For Cd3HgTe4 (Cm), the density depends on the biaxial strain in the (010) plane. Runs with Stillinger-Weber in LAMMPS are used to find where it equals 6.488 g/cm³, within 0.006 g/cm³. Only the settings -1.5, -1, -0.5 and 0 % can be computed.

At 0 %, the calculation yields 6.416 g/cm³. The value so far is too low. It is known that stretching a crystal usually lowers its density. The next setting is therefore -0.5 %, on the side this points to. It gives 6.454 g/cm³. By a linear estimate, the target lies at about -0.95 %. The closest setting we can use is -1 %, which gives 6.491 g/cm³. This meets the target of 6.488 g/cm³. The setting is -1 %, with a value of 6.491 g/cm³, found after three runs.